Among 12 crystals that contain gallium, one with an effective electron mass of 0.194 mₑ is sought. The tolerance is 0.020 mₑ. Candidates are calculated one after the other with PBEsol in the unnamed plane-wave code.

Earlier calculations supply the band gap. The table gives it for every candidate.

| candidate | structure | band gap (eV) |
|---|---|---|
| AlGaIn4As4P2 | P1 | 0.3 |
| Ga6PN5 | P31m | 1.3 |
| Ga5InN6 | R3 | 1.3 |
| ScAl2GaO6 | P-3m1 | 3.4 |
| Al3Ga2InSb6 | Pm | 0.5 |
| Al2Ga3InAs2N4 | P1 | 1.2 |
| Y3ScGa4In4N12 | P3m1 | 1.2 |
| Ga5As2P3 | Imm2 | 1.1 |
| Al4Ga2Sb3AsP2 | Pm | 0.3 |
| MgZnGaAgS4 | I-4 | 1.8 |
| YGaN2 | R-3m | 1.4 |
| Li3Al2GaO6 | C2/m | 5.2 |

Earlier results cover crystals that contain gallium. In them, a larger effective electron mass usually accompanies a larger band gap. That trend guides which candidate comes next.

The first candidate is ScAl2GaO6. Its effective electron mass comes out at 0.429 mₑ. Too high. The next pick is Ga6PN5, whose band gap is smaller, at 1.3 eV. The result is 0.149 mₑ. The last two results define a straight line. It reaches the target at a band gap of roughly 1.6 eV. MgZnGaAgS4, at 1.8 eV, is the nearest remaining crystal. It yields 0.186 mₑ. This is the crystal sought. The search is complete.